**The strain along [1-100] under uniaxial stress at which PtRu3 (R-3m) reaches a target density**

This entry records a search for the strain along [1-100] under uniaxial stress that brings the density of PtRu3 (R-3m) to 14.79 g/cm³, with a tolerance of 0.02 g/cm³. Each run uses PBE in CP2K. Runs can be carried out at -4.5, -3, -1.5 and 0 %, and nowhere in between.

The search begins at 0 %, which gives 14.48 g/cm³. At this stage the result is too low. It is known that stretching a crystal usually lowers its density, so the search moved to −1.5 %, which gave 14.59 g/cm³. On a linear estimate from the two latest runs, the target lies near −4.2 %. The nearest setting is −4.5 %, giving 14.80 g/cm³. The result is within the tolerance, and no further runs are needed.